Which pressure gives MgZnCd2Te4 (Pm) a minimum direct gap of 1.34 eV within 0.02 eV? Runs with PBEsol in SIESTA 5.4.2 answer this. Prior structure relaxation: r2SCAN. Only the settings 0, 1.5, 3, 4.5 and 6 GPa are available for runs.

Run 1 at 0 GPa: 1.03 eV. Since the first run, at an extreme setting, fell short, the remaining candidates all lie on one side. 1.5 GPa gives 1.14 eV. A straight line through the last two runs reaches the target at about 4.2 GPa. The nearest available setting, 4.5 GPa, gives 1.33 eV. That matches 1.34 eV within tolerance, and the search stops here, after three runs.